### Setting the band gap of AlN (wurtzite) through the choice of share of Al replaced by In

At which share of Al replaced by In does the band gap of AlN (wurtzite) come to 4.4 eV, within 0.2 eV? This is determined with LDA in CP2K 2026.2. The structures had been relaxed with r2SCAN before these calculations. The accessible settings are limited to 0, 25, 50, 75 and 100 %.

We start at 100 %, which gives 0.0 eV.

With the first run at an end of the range and its value too low, the remaining candidates all lie on one side. 75 % comes next and yields 0.4 eV.

Since the last step fell short, the run at 25 %, further in the same direction, follows and gives 2.3 eV.

The last step went the right way but not far enough, so the next run is at 0 %, further on. It gives 4.3 eV.

This lies within tolerance, so the search stops after four runs.